At which biaxial strain in the (100) plane does the volume per atom of SiBr4 (P2_1/c) come to 32.79 Å³, within 0.05 Å³? Calculations with rev-vdW-DF2 in VASP 6.6.1 give the answer. Results can be looked up for the settings 0, +0.5, +1 and +1.5 %, but not for any intermediate setting.

We start at 0 %, which gives 32.71 Å³. Given that the value is too low and that stretching a crystal usually gives it more volume, the appropriate next setting is +1 %. It yields 33.19 Å³.

The target lies between the results at 0 % and +1 %, so the next run is at +0.5 %, between the two. It gives 32.95 Å³. The search ends without a match. Between 0 % and +0.5 % the result crosses 32.79 Å³, yet both miss the tolerance. 0 % comes closest, giving 32.71 Å³. By linear interpolation, the target would be reached near +0.17 %.